Among 12 crystals that contain germanium, I looked for one with a maximum zone-centre phonon frequency without LO shift of 500.7 cm⁻¹ to within 20.0 cm⁻¹, running PBE+D3(BJ) in CP2K on one candidate after the other.

Earlier calculations give the mean nearest-neighbour distance for every candidate, listed below.

| candidate | structure | mean nearest-neighbour distance (Å) |
|---|---|---|
| GeSn4C3 | P-4m2 | 2.2797 |
| GeSn2C | P-4m2 | 2.3767 |
| GeSn5N8 | Pm | 1.9981 |
| GeSnO4 | I-4m2 | 1.9482 |
| ZnGeN2 | P-6m2 | 1.8899 |
| Ag2HgGe | F-43m | 2.9049 |
| Ge3C | P3m1 | 2.1561 |
| GeSn | Pmma | 2.6155 |
| Ge2SeS3 | P3m1 | 2.4517 |
| CdGeCl6 | R3 | 2.3786 |
| GeSn4C3 | P-43m | 2.2996 |
| SrCaGe2O6 | P4/mmm | 2.0581 |

In earlier results for crystals that contain germanium, the mean nearest-neighbour distance and the maximum zone-centre phonon frequency without LO shift mostly move in opposite directions. A larger mean nearest-neighbour distance therefore points to a lower maximum zone-centre phonon frequency without LO shift, and that guides the choice. The first candidate is Ge3C, with a maximum zone-centre phonon frequency without LO shift of 637.2 cm⁻¹. That is too high, so the next pick has a larger mean nearest-neighbour distance: GeSn2C, with 2.3767 Å. It gives 458.6 cm⁻¹. The straight line through the two most recent results crosses the target at a mean nearest-neighbour distance of about 2.3247 Å. GeSn4C3 (P-43m), at 2.2996 Å, is the closest candidate left and gives 504.7 cm⁻¹. After three runs, the target is met by GeSn4C3 (P-43m) with 504.7 cm⁻¹.